Calculations with PBE in GPAW are used to track down the biaxial strain in the (001) plane at which the density of Ca2ZnN2 (I4/mmm) comes to 3.57 g/cm³, allowing a margin of 0.01 g/cm³. Runs are available at -0.8, 0, +0.8 and +1.6 % and at no other settings.

At 0 %, the opening run comes out at 3.53 g/cm³. It is known that stretching a crystal usually lowers its density. Since the value found so far is too low, the search shifts accordingly to −0.8 %, where the result is 3.58 g/cm³.

That falls inside the tolerance, which brings the search to a close. To reach exactly 3.57 g/cm³, interpolation between the runs points to about −0.640 %.